## Finding a set density among crystals of space group P-1

Search over 14 crystals of space group P-1 for a density of 2.6 g/cm³, within 0.3 g/cm³. Method: PBE. Program: the unnamed code. One candidate per run.

Candidates and their known mean atomic mass:

```
candidate  mean atomic mass (u)
PtSe2                     117.7
Si4P                       28.7
ScAuC2N2                   49.0
AuBi5                     207.0
Al                         27.0
Zr3O8                      36.5
Sr                         87.6
Rb                         85.5
B6N                        11.3
Br                         79.9
Pd3PtSe8                   95.5
Zn                         65.4
Hg3H                      150.7
BeTeS4                     44.1
```

For crystals of space group P-1, mean atomic mass and density mostly rise together: a higher mean atomic mass, a higher density. This guides which candidate comes next.

The search starts with ScAuC2N2. The result is 5.1 g/cm³. Above the target. A lower mean atomic mass is needed, so B6N comes next, with 11.3 u. Its result is 2.0 g/cm³. A straight line through the last two results puts the target at a mean atomic mass of about 18.6 u. Of the candidates left, Al comes nearest, with 27.0 u. It gives 2.7 g/cm³. This is the crystal searched for. The search ends.